**Screening of crystals of the CsCl type for a chosen elastic constant C44**

To find which of 13 crystals of the CsCl type has an elastic constant C44 of 77.2 GPa within 4.0 GPa, I calculated the candidates one by one using Quantum ESPRESSO at the PBEsol level. I list below the mean nearest-neighbour distance of the candidates, as known from earlier calculations.

| candidate | mean nearest-neighbour distance (Å) |
|---|---|
| AgHg | 2.90 |
| CoMo | 2.56 |
| LiAg | 2.69 |
| MnZn | 2.54 |
| LiMg | 2.95 |
| VMo | 2.63 |
| NbMo | 2.76 |
| GaIr | 2.61 |
| FeCo | 2.43 |
| CsH | 3.22 |
| TiRe | 2.67 |
| CuAg | 2.63 |
| TaMo | 2.76 |

Earlier results show a tendency among crystals of the CsCl type: a larger mean nearest-neighbour distance mostly goes with a lower elastic constant C44. This served as a guide for the choice.

A first calculation for CoMo gave 111.8 GPa. To bring the value down, I chose TaMo, whose mean nearest-neighbour distance is larger at 2.76 Å. Its result was 71.8 GPa. The value was too low. TiRe has a smaller mean nearest-neighbour distance (2.67 Å) and gave 76.6 GPa. With this result inside the tolerance, this crystal is the one sought, found after three runs.